# Which of the films with (010) faces that contain nitrogen has the wanted work function?

Here the question is which of 13 films with (010) faces that contain nitrogen reaches a work function of 5.0 eV, within 0.1 eV. The candidates are calculated with PBE in Quantum ESPRESSO, one at a time. Each candidate's mean nearest-neighbour distance has been calculated before, and the values are summarised below.

```
candidate,crystal structure,film,mean nearest-neighbour distance (Å)
ZrTi2N3(010),Immm,8.8 Å,2.096
HfTi2CN2(010),Immm,8.9 Å,2.119
InAlN2(010),Pmn2_1,17.7 Å,1.962
Hf2TiCN2(010),Imm2,9.0 Å,2.153
Zr2HfCN2(010),Imm2,6.9 Å,2.245
ZrHf4C2N3(010),Imm2,9.2 Å,2.205
Ti3MoN2(010),Imm2,8.4 Å,2.024
Ti2CrN3(010),Immm,8.4 Å,2.043
B3PN2(010),Cm,8.0 Å,1.483
ZrTiN2(010),Pmmn,8.9 Å,2.127
Ca2WN2(010),C2/m,5.2 Å,2.113
ZrTiNbN3(010),Imm2,6.6 Å,2.127
Ta3CN2(010),Amm2,13.8 Å,2.067
```

Among films with (010) faces that contain nitrogen, earlier results show a general pattern: where the mean nearest-neighbour distance is larger, the work function is mostly smaller. This helps guide the search.

For the first candidate, ZrHf4C2N3(010), the work function is 2.6 eV. Below the target: a smaller mean nearest-neighbour distance is needed, and InAlN2(010), at 1.962 Å, gives 5.0 eV. This crystal therefore meets the target, and the search stops after two runs.